Finding the biaxial strain in the (001) plane that gives Hf5NbC6 (C2/m) a chosen volume per atom

The aim is to find the biaxial strain in the (001) plane at which Hf5NbC6 (C2/m) has a volume per atom of 12.11 Å³, within 0.04 Å³. Each run is a PBE calculation in VASP. Runs can only be done at -2, -1, 0, +1 and +2 %.

The search starts at 0 %. The result is 12.30 Å³.

So far the result is too high. It is known that stretching a crystal usually gives it more volume. This points to -1 % as the next setting, which gives 12.12 Å³.

That meets the target within the tolerance, so the search finishes with two runs.